The search covers 15 films that contain silicon. Ionisation energy is calculated successively with RPBE in VASP 6.6.1 until a value within 0.1 eV of 6.1 eV is found. Input structures: relaxed with PBE.

Values of the band gap, known from earlier calculations, are:

```
candidate       crystal structure             film  band gap (eV)
BeSiN2(110)                 I-42d            8.6 Å          2.701
Si3Ge(010)                 P2_1/m  5.8 Å, H-capped          2.137
Si5Ge(100)                  I-4m2  7.8 Å, H-capped          1.274
SiGe2C3(010)                   Cm            9.6 Å          0.174
TiSiO4(110)                I4_1md            6.6 Å          2.091
SiGe5(11-20)                 P3m1  8.1 Å, H-capped          1.112
Si2GeC(100)                Pmn2_1            8.6 Å          0.404
SiGe2C(11-20)                P3m1            7.2 Å          0.237
HfSiO4(110)                 F-43m            8.7 Å          0.651
Si3N4(0001)                P6_3/m            5.9 Å          2.268
Si3GeSn2(100)                Imm2  6.2 Å, H-capped          0.951
SiGe(110)             zinc blende  7.9 Å, H-capped          1.344
SiO2(110)                  rutile           15.0 Å          3.759
SiGe2Pb(11-20)                R3m            4.2 Å          0.429
SiGeO4(001)                  P2/c            9.3 Å          3.190
```

In earlier results for films that contain silicon, band gap and ionisation energy mostly rise together: a larger band gap means a higher ionisation energy. This informs which candidate is tried.

First calculated: SiGe2C3(010), with an ionisation energy of 4.5 eV. Too low. Next candidate with a larger band gap: SiGe(110) (1.344 eV), result 4.6 eV. Below target. A candidate with a larger band gap is taken: BeSiN2(110), band gap = 2.701 eV, giving 6.1 eV. The result matches 6.1 eV, so this crystal is the one sought. The search ends after three runs.